This section searches for the pressure that brings the maximum zone-centre phonon frequency without LO shift of Na2S (antifluorite) to 288 cm⁻¹, within 4 cm⁻¹. All runs use PBEsol in VASP 6.6.1. For this question, the available settings are 0, 2, 4 and 8 GPa, and we cannot compute any values in between.

We begin with a run at 0 GPa, which gives 207 cm⁻¹. I start at one end of the range, and the result falls short. This leaves settings on one side only. With 2 GPa, the value becomes 233 cm⁻¹. We fit a straight line to the last two runs and find the target at roughly 6.2 GPa. Running at 8 GPa, the nearest available setting, gives 288 cm⁻¹. The result falls within the tolerance, so no further run is needed.